Finding a crystal with a chosen Young's modulus among crystals that contain silicon

Which of these 10 crystals that contain silicon has a Young's modulus of 147.42 GPa, within 10.00 GPa? We calculate the Young's modulus for one candidate at a time, using PET-MAD-S 1.6 in UPET. From earlier calculations we already know the volume per atom of each candidate. Here they are:

```
candidate   structure  volume per atom (Å³)
Si5Sn           I-4m2                  22.3
SiGe2SnO8        Cmm2                   9.6
NbW2SiGe5          Cm                  15.1
WMoSi3Ge           Cm                  13.7
HfTaSi2          Pmmm                  16.5
NiSi            P2_13                  11.2
ZrTi3Si4         Pmmm                  15.4
SiGeSeS3           P1                  24.3
Ba3CdSiGe4         Cm                  27.4
SiGeSn2         P-4m2                  28.2
```

Earlier results for crystals that contain silicon show that those with a larger volume per atom mostly have a lower Young's modulus. We use this to guide our choice.

We begin with WMoSi3Ge, and the result is 382.15 GPa.

Since the result is too high, the next candidate should have a larger volume per atom. We take SiGeSeS3 (24.3 Å³) and get 43.30 GPa.

With a straight line through the last two results, the target should be at a volume per atom of about 21.0 Å³. Nearest to that among the rest is Si5Sn, at 22.3 Å³, which gives 114.00 GPa.

That is too low, so next we try a crystal with a smaller volume per atom: HfTaSi2, whose volume per atom is 16.5 Å³. It gives 142.80 GPa.

So this is the crystal we were looking for, and the search stops here after four runs.